Among 10 crystals of four elements, which one reaches an estimated Vickers hardness of 4.8 GPa within 0.1 GPa? PET-OMat-S calculations in UPET 0.3.1 test one candidate at a time.

From earlier calculations, the candidates have the following values of formation energy:

```
candidate     structure  formation energy (eV/atom)
AlGa3In2P6           Cm                     −0.3767
GaInAsN            Pmm2                     −0.0077
AlIn5As3P3           Cm                     −0.2630
GaIn2SbAs2           Cm                     −0.1931
AlIn6Sb3As4         R3m                     −0.1702
Al2In3Sb3As2       Imm2                     −0.1711
Ga2In4Sb3As3     Pmn2_1                     −0.1686
Al5GaAs5P          Pmm2                     −0.4771
Ga3In4Sb4As3         Cm                     −0.1702
Al2In4Sb3P3        P3m1                     −0.1716
```

Earlier results for crystals of four elements show that those with a higher formation energy mostly have a lower estimated Vickers hardness. This guides the choice among the candidates. The first candidate is Al5GaAs5P, with an estimated Vickers hardness of 6.1 GPa. Since the value lies above the target, AlIn5As3P3 is chosen next for its higher formation energy of −0.2630 eV/atom. It yields 4.5 GPa. Too low, so the search moves to a lower formation energy. The choice is AlGa3In2P6, with −0.3767 eV/atom, which gives 6.1 GPa. The search ends without a match. From the results so far and the rule that guided the search, the wanted crystal should have a formation energy between −0.3767 eV/atom and −0.2630 eV/atom, yet no untried candidate falls in that range. The closest result was 4.5 GPa, for AlIn5As3P3.